This entry seeks the biaxial strain in the (001) plane at which B2SbAs (P-4m2) has a mean nearest-neighbour distance of 2.182 Å. A deviation of 0.002 Å is accepted. The runs use PBE in GPAW. Only the settings -2, -1, 0, +1 and +2 % are available for runs.

At 0 % the result is 2.157 Å. The value so far is too low. It is known that stretching a crystal usually moves its atoms apart. The next setting is chosen on the side this points to. That setting is +1 %. It gives 2.169 Å. A straight line through the last two runs reaches the target at about +2.1 %. The nearest available setting is +2 %. It gives 2.181 Å. This is close enough to the target. No further runs are needed.